## Finding the biaxial strain in the (110) plane at which Al4SbAs2P (I-4) reaches a chosen volume per atom

The task in this exercise is to find the biaxial strain in the (110) plane that brings the volume per atom of Al4SbAs2P (I-4) to 24.29 Å³, to within 0.04 Å³, using r2SCAN as implemented in VASP 6.6.1. Calculations are available only at the following settings: 0, +0.8, +1.6 and +2.4 %.

A first calculation at +2.4 % returns 24.58 Å³. So far the result is too high. We know that stretching a crystal usually gives it more volume. Following that, the next run uses +0.8 % and yields 24.01 Å³. Next, a straight line through the two latest points suggests about +1.59 %. The nearest available choice, +1.6 %, yields 24.29 Å³. We have reached the target of 24.29 Å³ within the tolerance, so we stop.